At which strain along [11-20] under uniaxial stress the volume per atom of ZrTeSe (P-6m2) comes to 26.709 Å³, within 0.008 Å³, is settled here by calculations with PBE+D3(BJ) in VASP. Within this work, runs are possible at -1, 0, +1 and +2 % and at no other settings.

At 0 %, the first run yields 26.676 Å³.

It is known that stretching a crystal usually gives it more volume. With the present value too low, the next run therefore uses +1 %, which yields 26.704 Å³.

This is within the tolerance, so the search ends here.